**Finding the share of Si replaced by Ge that gives WSi2 (I4/mmm) the wanted lattice parameter c**

At which share of Si replaced by Ge does the lattice parameter c of WSi2 (I4/mmm) reach 7.982 Å, within 0.020 Å? We answer this with SevenNet-l3i5 calculations in SevenNet 0.13.0. We can run the calculations only at 0, 33.3, 66.7, 83.3 and 100 %.

At 100 %, the first calculation yields 8.288 Å. We begin at the edge of the range and get a value that is too high. This leaves one direction open, so we continue with 66.7 % and obtain 8.104 Å.

Fitting a straight line to the last two runs puts the target near 45 %. We take 33.3 %, the closest setting, which yields 7.987 Å. The result falls within the tolerance, and we stop after three runs.